Calculations with LDA in VASP are used to find out which pressure brings the lattice parameter a of PtSn2Se2S4 (P3m1) to 3.6652 Å, to within 0.0008 Å. Calculations can only be carried out at the following settings: 0, 1, 2, 3 and 4 GPa.

The first run, at 0 GPa, gives 3.6763 Å. The current result is too high. From physics it is known that pressure usually shortens the lattice parameters. Following this, the next run used 1 GPa and gave 3.6727 Å. Following a straight line through the last two points, the target should be reached at about 3.1 GPa. At 3 GPa, the closest setting available, the result is 3.6655 Å. With this value inside the tolerance, the search is finished.